The aim was a maximum zone-centre phonon frequency without LO shift of 702.81 cm⁻¹ for Ga3AlN4 (Amm2), within 1.00 cm⁻¹, by adjusting the strain along [010] under uniaxial stress. All runs were PBEsol calculations in VASP 6.6.1. Bear in mind that the only settings available for runs are -1, 0, +1 and +2 %.

A first calculation at 0 % came out at 695.72 cm⁻¹.

Too low, then, though from one point there's no telling which way to go. I therefore did a second run at −1 %, which came out at 702.39 cm⁻¹. That falls within the tolerance, so no further runs were needed.